## Finding the biaxial strain in the (001) plane that gives ZrSnSe4 (I-4) a chosen volume per atom

The target is a volume per atom of 35.217 Å³ for ZrSnSe4 (I-4), with a tolerance of 0.050 Å³. Runs with PBE in GPAW are made at different values of the biaxial strain in the (001) plane until it is met. No settings other than 0, +1, +2 and +3 % can be run.

The initial run is made at 0 % and gives 34.510 Å³. The value so far is too low. It is known that stretching a crystal usually gives it more volume. The next run therefore uses +1 %, which gives 34.873 Å³.

A linear estimate from the last two results points to about +1.9 %. The closest setting that can be used is +2 %. It yields 35.233 Å³. With this value the target is reached within the tolerance. The search is complete.